Sought is a crystal among 10 crystals of space group Imma that contain silicon whose net spin moment per atom is 1.27 μB (within 0.04 μB). Candidates are calculated one after the other with PBE+U, using VASP.

For reference, volume per atom is listed below for all candidates, taken from calculations made earlier.

\begin{tabular}{lr}
\hline
candidate & volume per atom (Å³) \\
\hline
GdAg3Si2 & 19.21 \\
GdNi3Si2 & 14.19 \\
Eu3Pd5Si & 21.39 \\
Mg3CoSi2O8 & 9.95 \\
LiNiSiO4 & 9.17 \\
Mn3NiSi2O8 & 10.76 \\
EuCo3Si2 & 14.20 \\
GdCo3Si2 & 13.77 \\
FeCo3Si2O8 & 10.20 \\
EuTl2RhSi2 & 24.52 \\
\hline
\end{tabular}

For crystals of space group Imma that contain silicon, earlier results indicate that the net spin moment per atom is mostly larger when the volume per atom is larger. This trend was applied when selecting candidates.

GdCo3Si2 is calculated first, and its net spin moment per atom comes out as 1.17 μB.

Too low a value is found, so the search moves to a larger volume per atom. For EuCo3Si2, with 14.20 Å³, 1.08 μB is obtained.

For EuCo3Si2, the value moved away from the target, contrary to the rule of thumb. The volume per atom is therefore not the only factor, and the search goes on. Since the value is too low, a larger volume per atom is looked for. GdAg3Si2 (19.21 Å³) is chosen and gives 1.25 μB.

The target of 1.27 μB is met within the tolerance, so this crystal is the one that was looked for.